We determine the pressure at which HgTe (rock salt) attains a volume per atom of 26.297 Å³ to within 0.090 Å³, using HSE06 in VASP 6.6.1. Only the settings 0, 1, 2, 3 and 4 GPa are admissible for the calculations.

We start at 0 GPa and obtain 27.992 Å³. 1 GPa is chosen next because the value is too high and pressure lowers the volume per atom. This run gives 27.498 Å³. A linear estimate from the last two points places the target near 3.4 GPa. We run the closest setting, 3 GPa, and obtain 26.653 Å³. Drawing a straight line through the last two results points to about 3.8 GPa. The run at 4 GPa, closest to this, gives 26.286 Å³. The result is close enough to the target of 26.297 Å³, so no further runs are needed.